## Searching crystals that contain sodium for a wanted band gap

Among 11 crystals that contain sodium, which one has a band gap close to 8.49 eV? We accept anything within 0.20 eV. Each run is an mBJ calculation in VASP 6.6.1. The geometries were fixed in advance. They had been relaxed with r2SCAN.

Each candidate comes with a known mean atomic mass. The table shows these values.

```
candidate   structure  mean atomic mass (u)
NaLiY2S4         C2/m                 42.00
NaN3             R-3m                 16.25
Na2H3CO4F      P2_1/m                 13.09
NaGeI3            R3m                 95.26
NaLaZrHfO6        I-4                 52.76
NaLaHf2O6        Imm2                 61.49
NaBC         P6_3/mmc                 15.27
Na2CO3           C2/m                 17.66
BaNaHfBiO6     P4/nmm                 64.38
NaAlSi2O6        C2/c                 20.21
NaLaZr2O6        Imm2                 44.03
```

Earlier results for crystals that contain sodium show a trend. Those with a higher mean atomic mass mostly have a smaller band gap. We use this to guide the choice. The search begins with Na2CO3. Its band gap is 7.51 eV. That is too low. So we want a crystal whose mean atomic mass is lower. We take Na2H3CO4F, with a mean atomic mass of 13.09 u. It gives 8.53 eV. That result falls inside the tolerance. The search ends here with this crystal, after two runs.